Searching among crystals that contain selenium for a given band gap

The task is to find, among 12 crystals that contain selenium, a crystal whose band gap is 0.85 eV within 0.08 eV. Each candidate is calculated in turn with PBEsol, using GPAW 26.7.0. Earlier calculations have provided the formation energy for every candidate. These are collected in the following table.

| candidate | formation energy (eV/atom) |
|---|---|
| MgCd3Te2Se2 (Pm) | -0.577 |
| Cu2SeS (P-6m2) | -0.149 |
| ZrWSe4 (P4/mmm) | -0.381 |
| Zn2HgSe2S (I-4m2) | -0.543 |
| WPbSe4 (I4_1/a) | -0.170 |
| CaZnTeSe (P3m1) | -1.006 |
| NaYSeS (Cm) | -1.813 |
| W2MoSe9 (Cmmm) | 0.178 |
| Sn6Te2Se3S (C2/m) | -0.371 |
| Rb2B2SeS5 (P2_1) | -0.738 |
| Zr4SeC2S (P-6m2) | -1.427 |
| Mg3Te2Se (P3m1) | -0.931 |

For crystals that contain selenium, earlier results indicate that the band gap is mostly smaller where the formation energy is higher. We let this steer the search.

1. For the first candidate, Cu2SeS, we obtain a band gap of 0.00 eV.
2. That is too low, so we turn to a crystal with a lower formation energy: Rb2B2SeS5, whose formation energy is -0.738 eV/atom. It gives 1.97 eV.
3. Drawing a straight line through the two most recent results, we expect the target near a formation energy of -0.403 eV/atom. The closest remaining candidate is ZrWSe4, at -0.381 eV/atom, which yields 0.00 eV.
4. A linear estimate from the last two results points to a formation energy of roughly -0.535 eV/atom. Among those not yet tried, Zn2HgSe2S lies nearest with -0.543 eV/atom, and we obtain 0.41 eV.
5. The straight line through the last pair of results reaches the target at a formation energy of about -0.717 eV/atom. We therefore take MgCd3Te2Se2, whose formation energy is -0.577 eV/atom, and find 0.46 eV.

After five runs, the position is as follows. The search rule and the values already obtained place the wanted formation energy between -0.738 eV/atom and -0.577 eV/atom, yet no remaining candidate lies within those limits. The nearest we came was MgCd3Te2Se2, with 0.46 eV.